Selection by ionisation energy among single layers

Which of 12 single layers has an ionisation energy of 5.890 eV, within 0.090 eV? To answer this, the ionisation energy is computed for each candidate in turn, with r2SCAN+SOC in the unnamed code.

For each candidate, the mean nearest-neighbour distance has been determined in earlier calculations:

```json
[
  {"candidate": "WSeS", "mean nearest-neighbour distance (Å)": 2.4474},
  {"candidate": "SiF4", "mean nearest-neighbour distance (Å)": 1.6575},
  {"candidate": "WTe2", "mean nearest-neighbour distance (Å)": 2.7281},
  {"candidate": "ZrPtSnSe6", "mean nearest-neighbour distance (Å)": 2.5742},
  {"candidate": "ZrS2", "mean nearest-neighbour distance (Å)": 2.5699},
  {"candidate": "WMoTe4", "mean nearest-neighbour distance (Å)": 2.7263},
  {"candidate": "WMoS4", "mean nearest-neighbour distance (Å)": 2.4039},
  {"candidate": "Cu2SO4", "mean nearest-neighbour distance (Å)": 1.5864},
  {"candidate": "PtS2", "mean nearest-neighbour distance (Å)": 2.3897},
  {"candidate": "MoO2", "mean nearest-neighbour distance (Å)": 2.0258},
  {"candidate": "WMoSe4", "mean nearest-neighbour distance (Å)": 2.5300},
  {"candidate": "TaRhS4", "mean nearest-neighbour distance (Å)": 2.3750}
]
```

Earlier results for single layers show that a larger mean nearest-neighbour distance mostly goes with a lower ionisation energy. This tendency guided the choice of candidates.

The first calculation, for WMoSe4, yields an ionisation energy of 5.279 eV. To raise the result, a candidate with a smaller mean nearest-neighbour distance is selected: PtS2 (2.3897 Å), giving 6.590 eV. A linear estimate based on the two most recent results suggests a mean nearest-neighbour distance near 2.4646 Å. Calculated next is WSeS, the nearest remaining at 2.4474 Å, giving 5.339 eV. The value falls short of the target. The next candidate therefore has a smaller mean nearest-neighbour distance: WMoS4, at 2.4039 Å, which gives 5.923 eV. This crystal is therefore the one sought.